## Finding the biaxial strain in the (001) plane that sets the mean nearest-neighbour distance of KYAg8 (C2/m)

This search looks for the biaxial strain in the (001) plane at which KYAg8 (C2/m) has a mean nearest-neighbour distance of 2.861 Å, within 0.002 Å. Each run uses MACE-MPA-0 in MACE 0.3.16. Runs are available only at -4.5, -3, -1.5 and 0 %.

Starting at 0 %, the calculation gives 2.891 Å.
The last result was too high. The next setting was chosen on the side indicated by a known effect. That effect is that stretching a crystal usually moves its atoms apart. With -1.5 %, the value is 2.878 Å.
A straight line through the last two results meets the target near -3.5 %. The run at -3 % gives 2.861 Å.
The target of 2.861 Å is reached within the tolerance. The search ends here after three runs.